Calculations with PBE+D3(BJ) in VASP are used to find which of 12 crystals of space group P3m1 that contain sulfur has a Fermi velocity of 4.93 ×10⁵ m/s. Candidates are taken one by one, and a deviation of up to 0.09 ×10⁵ m/s is accepted.

The mean atomic mass of every candidate is known beforehand:

```
candidate  mean atomic mass (u)
CoSO                       35.7
VSeS                       54.0
TaSeS                      97.3
TlAuS2                    116.4
AuBiS2                    117.5
GaAuSeS                    94.4
TiTeS                      69.2
InCuSeS                    72.3
ScInGeS                    66.1
HfTeS                     112.7
NbSeS                      68.0
PtTeS                     118.2
```

Among crystals of space group P3m1 that contain sulfur, a higher mean atomic mass mostly goes with a higher Fermi velocity, according to earlier results. The search uses this as a guide.

First comes NbSeS, with a Fermi velocity of 4.75 ×10⁵ m/s. The result is below the target. A crystal with a higher mean atomic mass is next, InCuSeS at 72.3 u, and it gives 2.67 ×10⁵ m/s. For InCuSeS the value went the wrong way, contrary to the rule of thumb. The mean atomic mass alone does not decide the outcome, and the search continues. Since the value is too low, PtTeS is chosen next for its higher mean atomic mass, 118.2 u. It gives 4.92 ×10⁵ m/s. This crystal is the one that was looked for, and the search ends after three runs.